# Effect of pressure on the mean nearest-neighbour distance of Si7Ge8Sn (P-4m2)

At what pressure does the mean nearest-neighbour distance of Si7Ge8Sn (P-4m2) come to 2.407 Å, within 0.003 Å? Calculations with PBEsol in GPAW 26.7.0 answer this. Results are available solely for 0, 2, 4 and 6 GPa.

The search starts at 4 GPa, with 2.387 Å. The result is too low, and because pressure usually brings the atoms closer together, the correction points toward 0 GPa. The run there gives 2.424 Å.

By a straight line through the two latest runs, the target lies at about 1.8 GPa, so 2 GPa is next, giving 2.405 Å. As this lies within the tolerance, no further runs are needed. The search took three runs.